## Searching titanium vacancies for a given defect formation energy

For 9 titanium vacancies I look for a defect formation energy of 4.45 eV, allowing 0.10 eV. The defect formation energy is calculated in MACE 0.3.16 with MACE-MPA-0, one candidate after another. From earlier calculations, the candidates have the outward shifts of the neighbours shown here.

| candidate | crystal structure | defect | mean outward shift of neighbours (Å) |
|---|---|---|---|
| Ti5Ge3 | P6_3/mcm | Ti vacancy (8-fold site), cell of 31 atoms | -0.07 |
| TiTaN2 | P-3m1 | Ti vacancy, cell of 35 atoms | 0.09 |
| MgTi4O8 | R-3m | Ti vacancy (site 1 of 2), cell of 25 atoms | 0.11 |
| SrTi2PbO6 | Pmm2 | Ti vacancy, cell of 29 atoms | 0.31 |
| ZrHfTi2N4 | I-4m2 | Ti vacancy (site 2 of 2), cell of 31 atoms | 0.10 |
| Zr2Ti3 | Cm | Ti vacancy (site 4 of 6), cell of 29 atoms | 0.01 |
| TiO2 | I4_1/amd | Ti vacancy, cell of 29 atoms | 0.22 |
| ZrHfTiN3 | P3m1 | Ti vacancy, cell of 23 atoms | 0.09 |
| Ti2NbCo8W | Pmm2 | Ti vacancy (next to 12 Co, 2 Nb and 2 Ti), cell of 23 atoms | -0.02 |

Earlier results for titanium vacancies show that those with a larger outward shift of the neighbours mostly have a higher defect formation energy, and I use this to guide the choice.

1. For the Ti vacancy in Ti5Ge3, the first candidate, the result is 1.25 eV.
2. The result stays under the target, so the next candidate should have a larger outward shift of the neighbours. For the Ti vacancy in TiTaN2, with 0.09 Å, I get 2.31 eV.
3. That is too low, so I turn to a crystal with a larger outward shift of the neighbours: the Ti vacancy in MgTi4O8, whose outward shift of the neighbours is 0.11 Å. It gives 3.79 eV.
4. Too low. I therefore pick the Ti vacancy in TiO2, whose outward shift of the neighbours is larger at 0.22 Å, and obtain 4.50 eV.

The search is complete after four runs, since this is the crystal sought.